Which of these 11 point defects in crystals that contain molybdenum has a substitution energy of 0.6 eV, within 0.1 eV? We find out by calculating substitution energy for one candidate after another with PET-OMAD-S+D3(BJ) in UPET 0.3.1.

Let's start from what we have: the change in volume per atom of every candidate, known from earlier calculations.

```
candidate,crystal structure,defect,change in volume (%)
WMo3S8,Pmm2,"Se-doped, cell of 24 atoms",0.982
CdMoTeO6,P-42_1m,"Zn-doped, cell of 36 atoms",-1.671
W3MoS8,Imm2,"V-doped, cell of 24 atoms",-0.900
WMoSeS3,Pm,"P-doped, cell of 24 atoms",-0.930
WMoS4,P-6m2,"Bi-doped, cell of 24 atoms",4.982
Mo2SeS3,P3m1,"As-doped, cell of 24 atoms",0.586
MoTeSe,P-3m1,"Bi-doped, cell of 24 atoms",1.683
MoSeS,P-6m2,"Cl-doped, cell of 24 atoms",0.323
WMoSe4,P-6m2,"As-doped, cell of 24 atoms",-0.423
Mo2TeSe3,P3m1,"As-doped, −1.5% biaxial strain in the (0001) plane, cell of 54 atoms",-0.218
WMoTe2Se2,P3m1,"Br-doped, cell of 24 atoms",0.372
```

In point defects in crystals that contain molybdenum, the trend from earlier results is that the substitution energy is mostly higher where the change in volume per atom is larger. We'll let that guide the choice.

The first candidate is Bi-doped MoTeSe, which gives 1.6 eV.

The value being too high, the search turns to Se-doped WMo3S8, which has a smaller change in volume per atom (0.982 %). Its calculated value is 0.6 eV.

So the search stops here: this crystal is the one, found after two runs.